**A target mean nearest-neighbour distance among crystals that contain titanium**

Here we have 13 crystals that contain titanium, and we want the one whose mean nearest-neighbour distance is 2.1594 Å, give or take 0.0080 Å. The mean nearest-neighbour distance of each candidate gets calculated with rigid-ion Morse in LAMMPS, one after the other.

Here is the mean atomic mass of each candidate, which is already known:

| candidate | mean atomic mass (u) |
|---|---|
| CaTi2ZnO6 (P4/mmm) | 29.72 |
| Mg2ZrTiO6 (P4/mmm) | 28.37 |
| Mg3Ti2O7 (Cmc2_1) | 23.39 |
| ZrTiO4 (I4_1md) | 33.85 |
| Sr2ZrTiO6 (Fm-3m) | 41.03 |
| Li2TiO3 (Immm) | 18.29 |
| BaSrZrTiO6 (P4_2/mmc) | 46.00 |
| CaTiO3 (R-3) | 27.19 |
| TiSiO4 (I-4m2) | 23.32 |
| Ba2SrTi3O9 (P4mm) | 43.32 |
| CaTiAl2O6 (P4/mmm) | 23.79 |
| Zr4Ti3SnO16 (Pmm2) | 36.80 |
| BaSc2TiO6 (R32) | 37.11 |

Because earlier results for crystals that contain titanium show a higher mean atomic mass mostly paired with a larger mean nearest-neighbour distance, the mean atomic mass guides which candidate to try.

We start with Mg3Ti2O7, whose mean nearest-neighbour distance comes out as 1.9564 Å. This undershoots. The search turns to Ba2SrTi3O9, whose mean atomic mass is higher at 43.32 u. The result is 2.1428 Å. A straight line through the last two results puts the target at a mean atomic mass of about 45.09 u. Of the candidates left, BaSrZrTiO6 is nearest, at 46.00 u, and gives 2.1617 Å. So this is the crystal we were looking for.